Volume per atom across crystals of space group Pm and choice of a crystal with the wanted value

The aim is to identify, among 12 crystals of space group Pm, one with a volume per atom of 15.414 Å³ (within 0.800 Å³), calculating candidates one after another with PBE in VASP. The mean atomic mass is already known for every candidate and is listed below.

```
candidate    mean atomic mass (u)
Ti2PtIrSi4                   74.4
CoCuAu2Pd2                  121.5
TiSbTe2Se2                   97.1
AlGaIn3Sb5                  105.0
WSiGe                        94.9
Si5PbN8                      32.8
AlCoCu                       49.8
NbAl3Cu3Mo                   57.6
Hf2SiGe3N8                   51.1
Zr5Hf3Si8                    76.0
GaIn5Sb2As4                  98.9
TaMn3B4                      48.6
```

Among crystals of space group Pm, a higher mean atomic mass has mostly gone with a larger volume per atom in earlier results, and the choice of candidates follows this trend.

1. For AlCoCu, the first candidate, the result is 12.368 Å³.
2. Since the value falls short, a candidate with a higher mean atomic mass comes next. That is NbAl3Cu3Mo (57.6 u), which gives 14.547 Å³.
3. Below target. Next is Ti2PtIrSi4, chosen for its higher mean atomic mass (74.4 u), with the result 14.638 Å³.

This crystal is therefore the one sought, and the search ends here.